### Finding a chosen density of states near the Fermi level among crystals that contain germanium

Using GPAW 26.7.0 with PW91, candidates among 8 crystals that contain germanium are calculated one by one until one has a density of states near the Fermi level of 0.31 states/eV per atom, within 0.02 states/eV per atom. Relaxation of the structures was done separately, with LDA, before the runs listed here.

Listed below is the mean atomic mass of every candidate, known in advance.

```
candidate,structure,mean atomic mass (u)
Si4GeC,Imm2,33
Mn2Al2GePb,P4mm,74
Zr2Ni2SiGe3,Pm,68
InGeSbSe4,I-4m2,89
Hf2GeSnC2,P3m1,95
Ti2GeSnC2,P3m1,52
Si2GeSnC2,P3m1,45
Ta2GeSnC2,P3m1,96
```

Choice of candidate uses a trend from earlier results: among crystals that contain germanium, those with a higher mean atomic mass mostly have a higher density of states near the Fermi level.

First candidate: Si2GeSnC2, with a density of states near the Fermi level of 0.13 states/eV per atom. The result is below target. Next comes Zr2Ni2SiGe3, whose mean atomic mass is higher at 68 u, and it gives 0.31 states/eV per atom. It meets the target of 0.31 states/eV per atom. This is the crystal sought.